The task is to find a crystal with a bulk modulus of 21.6 GPa, within 4.0 GPa, among 11 crystals that contain chlorine. Calculations run one by one with PET-OMat-S in UPET.

The volume per atom of each candidate is known from earlier calculations. The table below lists them.

| candidate | structure | volume per atom (Å³) |
|---|---|---|
| V4HCl | P-1 | 12.3 |
| Ni3NCl3 | Pm-3m | 13.8 |
| Li4NCl | R-3m | 12.7 |
| KNa2Cl3 | Immm | 26.4 |
| Ag3AuCl4 | I4/mmm | 22.2 |
| NaLiCl2 | P4/mmm | 20.4 |
| NaAgCl2 | R-3m | 22.6 |
| Li3BrCl2 | I4/mmm | 18.4 |
| Rb3BrCl2 | P-6m2 | 39.4 |
| VNCl | Cmmm | 13.8 |
| K2PtCl6 | Fm-3m | 27.9 |

Among crystals that contain chlorine, a larger volume per atom mostly goes with a lower bulk modulus. This is known from earlier results. The search uses it to pick candidates. The search starts with V4HCl, which gives 112.0 GPa. The result is above the target. KNa2Cl3 has a larger volume per atom (26.4 Å³) and is tried next. It gives 19.7 GPa. This is the crystal that was looked for. The search ends here.